The question here is at which biaxial strain in the (001) plane the in-plane stress of Zn2Fe3Ni5 (P4/mmm) reaches -1.406 GPa, within 0.300 GPa. We answer it with PBE calculations in VASP. The available settings are -1.5, -0.75, +0.75 and +1.5 %, and no others can be run.

Our first run is at +1.5 %, with a result of 2.727 GPa.

So far the result is too high. The physics helps here: more stretching needs more tensile stress. Following that, we go to -0.75 %, which gives -1.504 GPa. This is close enough to the target of -1.406 GPa, which ends the search after two runs.